Among 11 crystals that contain sodium, we look for a formation energy of -2.58 eV/atom, allowing 0.08 eV/atom. Candidates are calculated one after another with MACE-MPA-0 in MACE. Earlier calculations give the mean nearest-neighbour distance of each candidate, listed below.

| candidate | structure | mean nearest-neighbour distance (Å) |
|---|---|---|
| Na3Al2AgB2S8 | C2 | 2.1768 |
| NaLaZrTiO6 | P2/m | 2.1064 |
| NaLiCu2S2 | Immm | 2.2916 |
| NaCu3SO | R3m | 1.9487 |
| CsNa2Sb | Heusler | 3.4990 |
| Na2SnPCO7 | P2_1/m | 1.6467 |
| NaTe2O6 | Fd-3m | 2.1313 |
| NaLiMn4S8 | F-43m | 2.3817 |
| NaLi2Ga3Se3S3 | P31m | 2.5828 |
| Cs2Na2Sb2O5 | Cm | 2.1917 |
| RbNaTiO3 | C2/c | 2.1133 |

For crystals that contain sodium, earlier results suggest that the formation energy is mostly higher where the mean nearest-neighbour distance is larger, and the search follows this trend.

Starting with NaLaZrTiO6, we obtain a formation energy of -3.19 eV/atom. Since the value falls short, we try NaLiMn4S8, whose mean nearest-neighbour distance is larger at 2.3817 Å. It gives -0.71 eV/atom. A linear estimate from the last two points suggests a mean nearest-neighbour distance near 2.1741 Å. Of those left, Na3Al2AgB2S8, at 2.1768 Å, comes closest and yields -0.83 eV/atom. To bring the value down, the search moves to a smaller mean nearest-neighbour distance and takes RbNaTiO3 (2.1133 Å), which gives -2.57 eV/atom. With this result the crystal meets the target of -2.58 eV/atom, and we stop after four runs.